The question is which thickness of a film with (110) faces brings the electron affinity of HgTe (zinc blende) to 4.31 eV, within 0.02 eV. It is answered by HSE06 calculations carried out with VASP. All structures used here had previously been relaxed with r2SCAN. Runs are available at 6.9, 9.2, 11.5 and 13.8 Å and at no intermediate or further settings.

Starting at 13.8 Å, the calculated value is 4.37 eV.

With the first run at the edge of the range giving too high a value, the search could only move in one direction. 11.5 Å was therefore used next and gave 4.32 eV. The result is within the tolerance, which ends the search. In total, two runs were needed.